The question is which pressure brings the band gap of Zn3CdTe2Se2 (Pm) to 1.167 eV, within 0.005 eV. It is answered with r2SCAN in GPAW. Values are available at 0, 0.5, 1 and 1.5 GPa. Other settings have no entries.

We start at 0.5 GPa. This gives 1.128 eV. Too low. A single run gives no direction, so we try 0 GPa. The result is 1.099 eV.

A straight line through the last two runs reaches the target at about 1.17 GPa. The nearest available setting is 1 GPa. It gives 1.156 eV. The direction is right, but the step was too small. A run at 1.5 GPa gives 1.182 eV. The results for 1 GPa and 1.5 GPa lie on either side of 1.167 eV. No setting lies between them. Neither result is within the tolerance. The best one is 1 GPa, which gives 1.156 eV. A straight line gives about 1.21 GPa for the target.